We wish to determine the pressure for which VReSe4 (P-6m2) has a lattice parameter a of 3.244 Å, allowing a tolerance of 0.006 Å. Each trial is a calculation with rev-vdW-DF2, carried out in VASP. The search is restricted to the settings at which runs can be performed, namely 0, 1.5, 3, 4.5 and 6 GPa.

The calculation at 0 GPa, our starting point, gives 3.337 Å. Because pressure usually shortens the lattice parameters, a result that is too high tells us on which side of the current setting to look. The next run uses 1.5 GPa and yields 3.298 Å.

Drawing a straight line through the two most recent points, we expect the target at roughly 3.6 GPa. The closest setting we can use is 3 GPa. It gives 3.265 Å. A straight line through the last two runs reaches the target at about 4.0 GPa. The nearest available setting is 4.5 GPa, which gives 3.243 Å. This value is close enough to 3.244 Å, and the search is complete after four runs.